Finding the biaxial strain in the (001) plane that gives Ba2YInSe5 (Cmc2_1) a chosen minimum direct gap

The task here is to find the biaxial strain in the (001) plane at which the minimum direct gap of Ba2YInSe5 (Cmc2_1) comes to 2.028 eV, within 0.005 eV. We answer it by calculation with HSE06@PBE in GPAW. All crystal structures were first relaxed with a different method, namely r2SCAN, and then used in these calculations. Calculations are available only at the following settings: -1, -0.5, 0, +0.5 and +1 %.

A first calculation at 0 % yields 2.005 eV. That lies below the target, but from one point we cannot yet tell the direction. A second run at -0.5 % gives 2.029 eV. The result meets the target of 2.028 eV within the tolerance, which ends the search after two runs.